### Screening crystals that contain niobium by formation energy

Among 12 crystals that contain niobium, one with a formation energy of −0.3547 eV/atom, within 0.0500 eV/atom, is wanted. The calculations are done with r2SCAN+SOC in the unnamed plane-wave code, candidate by candidate.

From earlier calculations, the candidates have the following values of volume per atom.

\begin{tabular}{lrr}
\hline
candidate & structure & volume per atom (Å³) \\
\hline
Nb4V2C3 & P-3m1 & 13.06 \\
TiTaNb2 & Heusler & 17.75 \\
Ta5Nb & R-3m & 18.53 \\
Nb3C2 & P-3m1 & 13.08 \\
Ti2Nb & Cmcm & 17.57 \\
TaNbP2 & Cm & 15.85 \\
TiTaNbAl5 & P4/mmm & 16.11 \\
Nb3MoN4 & Pmm2 & 10.49 \\
NbWC & P4/nmm & 13.10 \\
TiNb2SiC4 & P3m1 & 12.93 \\
NbSiC & P4/nmm & 11.90 \\
Zr3NbC4 & Cmmm & 12.55 \\
\hline
\end{tabular}

In earlier results for crystals that contain niobium, the volume per atom and the formation energy mostly rise together, so a larger volume per atom points to a higher formation energy. This guides the choice. First, we calculate Nb3C2. The result is −0.6246 eV/atom. The value lies below the target. We therefore choose a crystal with a larger volume per atom, namely TaNbP2 (15.85 Å³), which gives −1.0639 eV/atom. For TaNbP2, the value moved away from the target, contrary to the rule of thumb. This shows that the volume per atom does not decide everything, and we continue. Since the result is below the target, we look for a larger volume per atom. Ta5Nb, at 18.53 Å³, gives 0.1039 eV/atom. From a linear estimate, a volume per atom of about 17.48 Å³ should hit the target. Of the remaining crystals, Ti2Nb is closest at 17.57 Å³, and its result is 0.0861 eV/atom. Since the result is above the target, we look for a smaller volume per atom. TiTaNbAl5, at 16.11 Å³, gives −0.3857 eV/atom. That is close enough to −0.3547 eV/atom, and the search among the crystals is complete.